The target is a volume per atom of 8.437 Å³ for FeCoB (Fmmm), with a tolerance of 0.010 Å³, and the setting to be varied is the biaxial strain in the (100) plane. The calculations are done with PBEsol in VASP. The calculations are possible at the settings -0.8, 0, +0.8 and +1.6 % and at no others.

Starting at 0 %, the calculation returns 8.515 Å³.

Stretching a crystal usually gives it more volume, as is known from physics. With the current value too high, this fixes the side on which the next setting lies, and -0.8 % was therefore run. Its result was 8.441 Å³. This is within the tolerance, and the search ends here after two runs.